# On the choice of biaxial strain in the (0001) plane for a given volume per atom of CoCu2Ag2 (R3m)

This search seeks the biaxial strain in the (0001) plane for which CoCu2Ag2 (R3m) has a volume per atom of 13.646 Å³, with a tolerance of 0.020 Å³. Each run is a PBEsol calculation performed in VASP 6.6.1. Within this study, a crystal can be evaluated at 0, +0.5, +1 and +1.5 % only.

Starting at 0 %, one obtains 13.454 Å³.

The result up to this point is too low. Given that stretching a crystal usually gives it more volume, the setting +1 % is examined next. It gives 13.613 Å³.

The direction of the last step was correct, but its size was insufficient. At +1.5 %, further along, the result is 13.693 Å³.

Although 13.646 Å³ lies between the results for +1 % and +1.5 %, which are adjacent among the available settings, neither result falls within the tolerance. Of the two, +1 % comes closest, with 13.613 Å³. Interpolating linearly gives an estimate of about +1.21 %.